The hunt for a set bulk modulus among crystals that contain indium

The search here runs through 12 crystals that contain indium, looking for a bulk modulus of 98 GPa within 5 GPa. Each candidate is calculated in turn with SevenNet-0, using SevenNet 0.13.0.

As a starting point, here is the formation energy of each candidate from earlier calculations.

| candidate | formation energy (eV/atom) |
|---|---|
| YAl4Ga2InO12 (R3) | -2.5153 |
| Sc3In2N5 (R-3m) | -1.0632 |
| In5Sb3P2 (I-4m2) | -0.1154 |
| In7Au4Sb (R3m) | -0.2214 |
| Al2In3As4P (Imm2) | -0.3355 |
| Al5InSbAs4P (Cm) | -0.4098 |
| In2CuPSe2 (I-4m2) | -0.3803 |
| Al2In2SbAs2P (Pmm2) | -0.3030 |
| AlGa2In2As5 (R3m) | -0.3126 |
| Y3In2N5 (Immm) | -0.9623 |
| LiHf2InO6 (R3) | -2.8216 |
| ScInCu2O4 (P-3m1) | -1.7906 |

A useful pattern holds for crystals that contain indium in earlier results: a higher formation energy mostly comes with a lower bulk modulus.

The search starts with Sc3In2N5, which gives 172 GPa.

Above the target, then. Next in line is In5Sb3P2, chosen for its higher formation energy of -0.1154 eV/atom, and it gives 40 GPa.

A straight line through the last two results puts the target at a formation energy of about -0.5319 eV/atom. Of the candidates left, Al5InSbAs4P comes nearest (-0.4098 eV/atom), and it gives 63 GPa.

Going by a straight line through the last two results, the target should sit at a formation energy of about -0.8578 eV/atom. Next comes Y3In2N5 (-0.9623 eV/atom), giving 158 GPa.

In the end, no crystal turned up. Between -0.9623 eV/atom and -0.4098 eV/atom is where the formation energy of the sought crystal ought to fall, according to both the rule behind the search and the values obtained so far, but every candidate not yet tried lies outside that band. The best near miss was Al5InSbAs4P, at 63 GPa.